At which share of Ca replaced by Hf does the lattice parameter b of Ca2CdGe (Fmmm) come to 9.74 Å, within 0.01 Å? We answer this with PBE calculations in GPAW. Only the following settings can be computed: 0, 6.25, 12.5 and 25 %.

The first run is at 12.5 %. It gives 9.77 Å.

The result exceeds the target. We need a second point to see the trend. At 25 %, the value is 9.74 Å. 9.74 Å is close enough to 9.74 Å. The search ends at 25 %, after two runs.